The question is at which biaxial strain in the (010) plane the minimum optical phonon frequency of NbWCN (Pmm2) reaches 213 cm⁻¹, within 1 cm⁻¹. Calculations with PBEsol in the unnamed plane-wave code answer it. Calculations are available only at -4.5, -3, -1.5 and 0 %.

The initial run at 0 % yields 204 cm⁻¹. The value from the first run, made at an extreme setting, lies below the target. With the search thus confined to one side, -1.5 % follows and gives 209 cm⁻¹.

By a linear estimate from the last two runs, the target lies at about -2.7 %. The nearest setting, -3 %, yields 213 cm⁻¹. With this value inside the tolerance, no further runs are needed.